Which of 15 crystals that contain selenium has a minimum direct gap of 0.954 eV, to within 0.060 eV? To answer this, the minimum direct gap is calculated for one candidate at a time, with PBE in VASP 6.6.1. The crystal structures had been relaxed beforehand with another method, PBEsol. For each candidate we already know the mean atomic mass, as listed below.

| candidate | structure | mean atomic mass (u) |
|---|---|---|
| Zn3CdSe4 | Pm | 78 |
| Zn2SeS | R3m | 60 |
| Ge6TeSe5 | Cm | 80 |
| Rb2Se3 | Cmc2_1 | 82 |
| Sc3SbTe3Se3 | Cm | 88 |
| PbSe | rock salt | 143 |
| Zn2CdHgSe4 | P3m1 | 95 |
| CdPbSe2 | P3m1 | 119 |
| Mg8SeS7 | P3m1 | 31 |
| Zn4TeSe2S | Pmm2 | 72 |
| Na2Ge2Se5 | Cmcm | 65 |
| GaCuSeS | Cc | 61 |
| Zn4TeSe2S | Pm | 72 |
| AlGaIn2Se6 | Cm | 80 |
| SnSeS | P1 | 77 |

The choice is guided by earlier results for crystals that contain selenium, in which those with a higher mean atomic mass mostly have a smaller minimum direct gap.

First, Sc3SbTe3Se3 is calculated, giving 0.681 eV.

As the result lies below the target, the next choice is SnSeS, with a lower mean atomic mass of 77 u. It gives 1.383 eV.

Assuming a straight line through the last two results gives an estimated mean atomic mass of 84 u. Of the candidates still open, Rb2Se3, with 82 u, is closest. It gives 0.914 eV.

The result fits the target, so this is the crystal in question. In all, three runs were made.